This part concerns BiSb3Te4Se2 (single layer). Using r2SCAN+rVV10 calculations in VASP 6.6.1, I search for the strain along the line at right angles to a shortest lattice vector under uniaxial stress at which its electron affinity is 4.27 eV, give or take 0.01 eV. The crystal structures used here had already been relaxed with PBEsol before I ran these calculations. I can only run calculations at the following settings: -0.8, 0, +0.8 and +1.6 %.

At 0 % I get 4.25 eV. The result lies below the target. To find out which way to go, I added a run at -0.8 %, with a result of 4.20 eV. The last step went the wrong way, so I went to +0.8 % on the other side. It gives 4.31 eV. The search stops here without success. Between the neighbouring settings 0 % and +0.8 %, the result passes the target of 4.27 eV, but neither of them comes within the tolerance. Of the two, 0 % is closer, giving 4.25 eV. Linear interpolation between their results puts the target at about +0.27 %.

The following table gathers the runs discussed above, listed in the sequence in which I performed them.

| strain (%) | electron affinity (eV) |
|---|---|
| 0 | 4.25 |
| -0.8 | 4.20 |
| 0.8 | 4.31 |